**Candidate search for a specified formation energy among crystals that contain niobium**

Calculations with PET-OMAD-S in UPET 0.3.1 were run on one candidate at a time to find which of 12 crystals that contain niobium had a formation energy of -1.3230 eV/atom, within 0.0600 eV/atom. Earlier calculations had already given mean nearest-neighbour distance for every candidate. These values are listed below.

```
candidate,structure,mean nearest-neighbour distance (Å)
ScNbSi2,Pmn2_1,2.5270
NbMo2CN2,P-6m2,2.1789
TiNbN,Pmn2_1,2.0823
TaNbMo2,P4/mmm,2.7636
HfNb,R-3m,2.9806
NbMo,Imm2,2.7295
TaNbP2,Cm,2.5132
NbV5C3,P31m,2.0056
Ta2Nb3WC6,C2/m,2.1985
TiTaNbC3,I4mm,2.1572
Zr2Ti3Nb,P-6m2,2.7719
HfNbN2,Cm,2.1995
```

For crystals that contain niobium, earlier results indicated that formation energy mostly rose with mean nearest-neighbour distance, with a larger mean nearest-neighbour distance giving a higher formation energy. Candidates were chosen accordingly. Zr2Ti3Nb was calculated first and gave 0.0959 eV/atom. Being too high, the value called for a crystal with a smaller mean nearest-neighbour distance. TiNbN, at 2.0823 Å, was chosen and gave -1.2948 eV/atom. Its result lay close enough to the target of -1.3230 eV/atom, so this was the crystal that was looked for.